Our goal is a crystal with a density of states near the Fermi level of 0.761 states/eV per atom, allowing 0.020 states/eV per atom either way. There are 10 crystals that contain titanium to choose from, and each calculation, done with PBE in VASP, covers one of them.

Earlier calculations give the mean nearest-neighbour distance for each candidate, as listed here.

| candidate | structure | mean nearest-neighbour distance (Å) |
|---|---|---|
| TiFeS2 | P-3m1 | 2.430 |
| Ti6GaPb | Pm-3 | 2.623 |
| YTiSi | P4/nmm | 2.791 |
| TiRuBi2O6 | Pmm2 | 2.018 |
| Mg2TiB6 | C2/m | 1.978 |
| Ti3Co2NiSi3 | Amm2 | 2.415 |
| Ti4ZnGeC2 | P-6m2 | 2.290 |
| Ti4O5 | I4/m | 2.047 |
| YTiSO2 | P4/mmm | 2.201 |
| Ti2MoN3 | I4/mmm | 2.123 |

This trend holds for crystals that contain titanium in earlier results: a larger mean nearest-neighbour distance mostly comes with a higher density of states near the Fermi level. It helps us decide which candidate to try.

We start with TiRuBi2O6, which gives 0.350 states/eV per atom. This is too low, so a crystal with a larger mean nearest-neighbour distance is chosen next: Ti4ZnGeC2, with a mean nearest-neighbour distance of 2.290 Å. It gives 0.486 states/eV per atom. Being below the target, the result points to a larger mean nearest-neighbour distance. For TiFeS2 (mean nearest-neighbour distance 2.430 Å), the calculation gave 0.761 states/eV per atom. That matches the target of 0.761 states/eV per atom, so the search ends with this crystal.